At which biaxial strain in the (111) plane does the volume per atom of Cs2AgSbCl6 (Fm-3m) hit 29.46 Å³, within 0.05 Å³? We find out by running PBEsol calculations in VASP 6.6.1. The settings available for runs are 0, +1.2, +2.4 and +3.6 %, and only those.

The first run, at +3.6 %, gives 30.40 Å³.

So far the result is too high. We know that stretching a crystal usually gives it more volume, so that points to +1.2 % as the next setting. It gives 29.79 Å³.

A straight line through the last two runs reaches the target at about -0.1 %. The nearest available setting is 0 %, which gives 29.49 Å³.

That is inside the tolerance, so the search stops here after three runs.

To keep things easy to follow, all runs so far are collected below in the order they were done.

\begin{tabular}{lr}
\hline
strain (\%) & volume per atom (Å³) \\
\hline
3.6 & 30.40 \\
1.2 & 29.79 \\
0 & 29.49 \\
\hline
\end{tabular}